# Screening of crystals that contain nitrogen for a chosen mean nearest-neighbour distance

One at a time, 12 crystals that contain nitrogen are calculated with vdW-DF in SIESTA 5.4.2 until one gives a mean nearest-neighbour distance of 1.471 Å within 0.020 Å.

Each candidate's mean atomic mass, available beforehand, is tabulated below.

| candidate | mean atomic mass (u) |
|---|---|
| ZrNbN2 (P3m1) | 53 |
| YSc3AlN5 (Cm) | 32 |
| Zr2CN4 (P-3m1) | 36 |
| ZrHf4N5 (I4/mmm) | 88 |
| YScIn2N4 (Fmmm) | 52 |
| BN (P-6m2) | 12 |
| ZrTa2CN2 (Cm) | 82 |
| NbVN2 (Fdd2) | 43 |
| Ti2CN4 (P-3m1) | 23 |
| Ti2N2O (Cmc2_1) | 28 |
| Ta2Nb4C3N3 (P3m1) | 68 |
| AlBN2 (P-3m1) | 16 |

For crystals that contain nitrogen, earlier results show that a higher mean atomic mass mostly goes with a larger mean nearest-neighbour distance. This trend guides the choice of the next candidate. For Ti2N2O, the first candidate, the calculated mean nearest-neighbour distance is 1.875 Å. Since the value is too high, BN is tried next, having a lower mean atomic mass of 12 u. It yields 1.463 Å. Since this agrees with the target of 1.471 Å, the search ends with this crystal.